Crystals that contain samarium with a given volume per atom

Which of 11 crystals that contain samarium has a volume per atom of 9.73 Å³, within 1.00 Å³? The volume per atom is calculated with PBE in VASP 6.6.1, one candidate at a time. Each candidate with its known mean atomic mass:

```
candidate  structure  mean atomic mass (u)
SmNb       CsCl type                   122
SmAl3Pd2      P6/mmm                    74
SmZn3I2         Pmm2                   100
SmH3            Pmma                    38
CsSm3          Fm-3m                   146
SmTa3Cl2        R-3m                   127
Sm3Ta          Pm-3n                   158
SmH3              P1                    38
SmF             Cmmm                    85
K2Sm              P1                    76
SmHfW          P-6m2                   171
```

The candidates are crystals that contain samarium. Earlier results for crystals that contain samarium indicate that a higher mean atomic mass mostly comes with a larger volume per atom, and this guides which candidate is tried. Sm3Ta comes first and gives 28.52 Å³. The next candidate, SmF, has a lower mean atomic mass of 85 u and gives 21.26 Å³. The result exceeds the target. Next is SmH3 (Pmma), whose mean atomic mass is lower at 38 u, and it gives 9.86 Å³. With this result the crystal meets the target of 9.73 Å³, after three runs in all.